Locating a wanted shear modulus among crystals of space group C2

For 12 crystals of space group C2 I look for a shear modulus of 27.9 GPa, allowing 2.0 GPa. The shear modulus is calculated in MACE with MACE-MPA-0+D3(BJ), one candidate after another.

The following table collects the volumes per atom of the candidates, taken from earlier calculations.

<table>
<tr><th>candidate</th><th>volume per atom (Å³)</th></tr>
<tr><td>CdGe2SnO7</td><td>13.13</td></tr>
<tr><td>AlGaP2S8</td><td>21.32</td></tr>
<tr><td>LaYTaNbO8</td><td>13.18</td></tr>
<tr><td>InAgTeS</td><td>28.52</td></tr>
<tr><td>AlGaP2Se8</td><td>25.41</td></tr>
<tr><td>Y2TaNbO8</td><td>12.50</td></tr>
<tr><td>Al2Ag2SeS3</td><td>21.70</td></tr>
<tr><td>LaAlSi2O7</td><td>11.60</td></tr>
<tr><td>AlGaCu2Te2Se2</td><td>24.23</td></tr>
<tr><td>TiZnAs2S8</td><td>21.79</td></tr>
<tr><td>Al3As2PO12</td><td>13.62</td></tr>
<tr><td>Nb2BiSbCl16</td><td>28.96</td></tr>
</table>

In earlier results for crystals of space group C2, crystals with a larger volume per atom mostly had a lower shear modulus. I rely on this when picking the next candidate. Beginning with LaAlSi2O7, I get 71.5 GPa. Since the result lies above the target, I choose a candidate with a larger volume per atom. It is AlGaCu2Te2Se2 (24.23 Å³), and the result is 22.5 GPa. On a straight line through the last two results the target lies at a volume per atom of about 22.84 Å³, so I go to TiZnAs2S8, which comes nearest among the rest at 21.79 Å³. It yields 14.3 GPa. With TiZnAs2S8 the value moved the wrong way, which shows that volume per atom is not the only factor. I carry on. Since the result lies below the target, I choose a candidate with a smaller volume per atom. It is AlGaP2S8 (21.32 Å³), and the result is 18.5 GPa. The value falls short of the target. Next comes Al3As2PO12, with a smaller volume per atom of 13.62 Å³, and it gives 28.6 GPa. The search is complete after five runs, since this is the crystal sought.